Suppose we need the transverse strain of Sr2PtS2O2 (Imm2) to be -0.145 %, to within 0.030 %. At which strain along [001] under uniaxial stress does that happen? Calculations with MACE-MPA-0 in MACE 0.3.16 can tell us. You cannot pick any value you like here. Runs are possible at -1, -0.5, +0.5 and +1 %, and at no other settings.

At +1 %, the first run comes out at -0.292 %.
So far the value is too low. Since a crystal that is stretched in one direction usually shrinks across it, the next setting should lie on the side this points to, so we try +0.5 %. It gives -0.147 %.
That is within the tolerance of the target, so the search is finished.